Target: a band gap of 4.62 eV for CsBr (rock salt), within 0.02 eV. The setting varied is pressure, and the band gap is calculated with PBEsol using VASP. Runs are available only at 0, 1, 2 and 3 GPa.

The first run, at 0 GPa, gives 4.32 eV. Run one was made at the end of the range and returned too low a value. That leaves settings on one side only. 2 GPa comes next and gives 4.57 eV. Since the last step moved toward the target without reaching it, the next run is at 3 GPa. Result: 4.63 eV. That is within tolerance of the target, so the search stops here.